This section finds, by PBEsol calculations in the unnamed plane-wave code, the share of Te replaced by Se at which the formation energy of TaNbTe8 (P422) comes within 0.010 eV/atom of -0.533 eV/atom. Calculations are available only at 0, 37.5, 50, 87.5 and 100 %.

The first run, at 0 %, gives -0.305 eV/atom.

Run 1 was placed at a boundary setting and returned a value above the target. All remaining candidates lie on one side of it. The next run, at 50 %, returned -0.442 eV/atom.

The straight line through the previous two results meets the target at roughly 83 %, so the next run is at 87.5 %, the closest setting available. It gives -0.533 eV/atom.

This is within the tolerance of the target, and the search ends.